The question here is which of 14 crystals of 5 elements has an effective electron mass of 0.478 mₑ, to within 0.030 mₑ. I calculated the effective electron mass of the candidates one after another with PBEsol, using VASP. Earlier calculations provide the minimum direct gap for each of the candidates. These values are collected in the table below.

```
candidate	minimum direct gap (eV)
CaLiSiHO4 (P2_1)	5.209
Al2Ga2SbAs2P (Aem2)	0.716
Li4TaNb2BiO12 (R3)	2.087
Mg2BeCd2HgS6 (Pm)	1.580
Mg2Sc2AlGaO8 (Pm)	3.676
SrLiHfBiO6 (F-43m)	1.782
RbCdH2I3O (Cc)	2.595
Zn8Cd2TeSeS8 (Pm)	0.565
Ba3SrZr2Pb2O12 (I4mm)	0.685
ZnCdGePbO6 (R3)	0.641
SrCaHfSnO6 (F-43m)	3.820
KBe2BBr2O3 (R32)	4.809
MgZnAl3GaO8 (R3m)	3.890
BaScNbSnO6 (R3m)	2.357
```

I chose candidates using a trend seen in earlier results for crystals of 5 elements: those with a larger minimum direct gap mostly also have a larger effective electron mass.

I began with Mg2Sc2AlGaO8 and found an effective electron mass of 0.438 mₑ. The result lies below the target, which calls for a larger minimum direct gap. I took SrCaHfSnO6, at 3.820 eV, and its calculation gave 0.351 mₑ. The result for SrCaHfSnO6 moved away from the target, contrary to the rule of thumb, so the minimum direct gap is evidently not all that matters. I continued the search nonetheless. Since the result is below the target, the next candidate was MgZnAl3GaO8, with a larger minimum direct gap of 3.890 eV. This gave 0.330 mₑ. With MgZnAl3GaO8, the value went the wrong way, despite the rule of thumb. I conclude that the minimum direct gap is not all that counts, and I continued with the remaining candidates. With the result too low, I selected KBe2BBr2O3, which has a larger minimum direct gap of 4.809 eV. It yielded 0.422 mₑ. With the result too low, I selected CaLiSiHO4, which has a larger minimum direct gap of 5.209 eV. It yielded 0.493 mₑ. With 0.493 mₑ, CaLiSiHO4 lies within the tolerance of the target. The search took five runs.